For ZrSnPb2O6 (R3m), which biaxial strain in the (0001) plane gives a volume per atom of 13.937 Å³, to within 0.020 Å³? Calculations with LDA, run in VASP, will tell us. The set of available settings is limited to -1.6, -0.8, 0, +0.8 and +1.6 %.

At 0 %, the first calculation gives 13.818 Å³. At this stage the value is too low. We know that stretching a crystal usually gives it more volume, so we move to +1.6 % and obtain 14.071 Å³.

A straight line through the last two runs reaches the target at about +0.75 %. The nearest available setting is +0.8 %, which gives 13.945 Å³. That is within the tolerance, so the search finishes after three runs.

Below is a summary of all the runs, kept in the order in which they were made.

| strain (%) | volume per atom (Å³) |
|---|---|
| 0 | 13.818 |
| 1.6 | 14.071 |
| 0.8 | 13.945 |